The question here concerns Bi3SbTe4S2 (Cm): what share of Te replaced by Se brings its mean nearest-neighbour distance to 2.856 Å, give or take 0.006 Å? Calculations with rev-vdW-DF2, carried out in VASP 6.6.1, provide the answer. The settings available for the runs are limited to 0, 25, 50, 75 and 100 %.

A first calculation at 100 % returns 2.835 Å. The first run already used a setting at one end of the available range, and its value came out too low. Only settings on one side of it are therefore left to try, so the search moves on to 75 %, which gives 2.858 Å. At 75 % we obtain 2.858 Å, close enough to 2.856 Å, so the search is complete after two runs. If we interpolate between the calculated points, the value of exactly 2.856 Å corresponds to roughly 77.2 %.